Question: at which pressure does the minimum direct gap of H3C8N2O2 (P2_1) reach 1.323 eV, within 0.006 eV? We answer this with LDA calculations in GPAW 26.7.0 with local orbitals. The geometries come from an earlier relaxation with r2SCAN+D3(BJ). Only the settings 0, 1.5, 3, 4.5 and 6 GPa are available for runs.

The search begins at 6 GPa, with a result of 1.310 eV.

Run one sat at the edge of the available settings. The value it gave was too low. So the search can only move one way from here. Next up is 4.5 GPa, which gives 1.324 eV.

The result falls within the tolerance. The search is done, with two runs in total.

If exactly 1.323 eV is needed, interpolation points to about 4.61 GPa.